Which value of the biaxial strain in the (001) plane brings LiAgSe (P4/nmm) to the wanted in-plane stress

My goal was an in-plane stress of 1.553 GPa for LiAgSe (P4/nmm), within 0.200 GPa, by adjusting the biaxial strain in the (001) plane. I did the calculations in SIESTA at the PBE+D3(BJ) level. Runs are possible only at -2, -1, +1 and +2 %.

At -1 %, the first result was -0.945 GPa. The value so far was too low. Since more stretching needs more tensile stress, I knew which side to go to, and the next run at +2 % gave 1.651 GPa. Close enough to the target, so I stopped here. Interpolating between the runs, exactly 1.553 GPa would be reached at about +1.89 %.